For YPtSb (half-Heusler), the share of Y replaced by Sc is varied until the entropy at 298 K is within 0.2 J/(K·mol of atoms) of 36.1 J/(K·mol of atoms). The runs use PBEsol in VASP. The available settings are limited to 0, 25, 50, 75 and 100 %.

At 0 %, the first calculation gives 38.4 J/(K·mol of atoms). The first run used the setting at one end of the range. Its value was too high. Only settings on one side are left, so 25 % is next. It gives 37.5 J/(K·mol of atoms).

The linear estimate from the last two runs is about 64 %. The closest setting that can be run is 75 %, and it gives 35.5 J/(K·mol of atoms). A linear estimate based on the last two runs gives roughly 60 %. The next run uses 50 %, nearest to that, and yields 36.5 J/(K·mol of atoms). None of the available settings reaches 36.1 J/(K·mol of atoms) within the tolerance. The target lies between the results of the adjacent settings 50 % and 75 %, and 50 % is the closer of the two at 36.5 J/(K·mol of atoms). Linear interpolation gives an estimate of about 60 %.